### Determination of the share of P replaced by As required for a given volume per atom of Fe2P (P-62m)

The target is a volume per atom of 11.574 Å³ for Fe2P (P-62m), with a tolerance of 0.070 Å³. The share of P replaced by As is varied between runs, each calculated with PBE in VASP. At settings other than 0, 33.3, 66.7 and 100 %, no runs could be done.

A first run is made at 100 %. It gives 12.577 Å³.

Since the search began at an end of the range and the result there is too high, only one side of the range is left to examine. The calculation at 66.7 % gives 12.124 Å³.

A straight line through the last two runs reaches the target at about 26 %. The nearest available setting is 33.3 %, which gives 11.578 Å³.

The deviation from the target is now within the tolerance, and the search is concluded.